At which share of Pt replaced by Au does the lattice parameter c of VPt3 (I4/mmm) reach 7.845 Å, within 0.004 Å? This was determined with PBEsol calculations in the unnamed plane-wave code. At 0, 3.7, 6.67 and 16.67 %, and at no other setting, runs could be performed.

Starting at 3.7 %, the calculation yields 7.833 Å. With the result too low and no direction yet known, a second calculation at 0 % gives 7.812 Å.

Joining the last two runs by a straight line gives an estimate of about 5.8 %, and the closest setting that can be used, 6.67 %, gives 7.851 Å. The settings 3.7 % and 6.67 % are neighbours among those available, and the target of 7.845 Å lies between their results. Neither result is within the tolerance, however. The closer of the two is 6.67 %, with 7.851 Å, and a straight line between the two results reaches 7.845 Å at about 5.7 %.

Below, the complete set of runs described in this section is given in the sequence in which they were made.

\begin{tabular}{lr}
\hline
share replaced (\%) & c (Å) \\
\hline
3.7 & 7.833 \\
0 & 7.812 \\
6.67 & 7.851 \\
\hline
\end{tabular}